Out of 10 crystals of four elements, we look for one with a minimum direct gap of 3.296 eV, within 0.100 eV, and compute the minimum direct gap one candidate at a time with PBE0@PBE in GPAW 26.7.0. The structures we start from come out of an earlier relaxation with r2SCAN+rVV10, not with the method used here.

The table gives the mean atomic mass of each candidate, which we know from the start:

| candidate | mean atomic mass (u) |
|---|---|
| Ba2TaBiO6 (Pmm2) | 76 |
| MgHfGe2O5 (P3m1) | 48 |
| TaSn2BiO6 (Pmm2) | 72 |
| Ge5Sn3Se4S4 (Pm) | 73 |
| Ge4TeSe2S (Pm) | 76 |
| GeSnPb2F8 (P4mm) | 63 |
| WMo3Te7Se (P3m1) | 120 |
| GeBi2Sb2S7 (P3m1) | 80 |
| LaNbPb2O6 (Pmm2) | 74 |
| Sr2GeSnF8 (P4mm) | 43 |

Here the mean atomic mass helps us. For crystals of four elements, earlier results show that a higher mean atomic mass mostly means a smaller minimum direct gap, so we pick candidates accordingly.

We start with GeSnPb2F8, and its minimum direct gap comes out at 5.253 eV. That lands too high. We choose GeBi2Sb2S7, which has a higher mean atomic mass of 80 u, and get 1.559 eV. If we draw a straight line through the last two points, the target sits near a mean atomic mass of 72 u. The closest remaining candidate is TaSn2BiO6, at 72 u, and it gives 3.295 eV. That is the one we want, so we stop the search after three runs.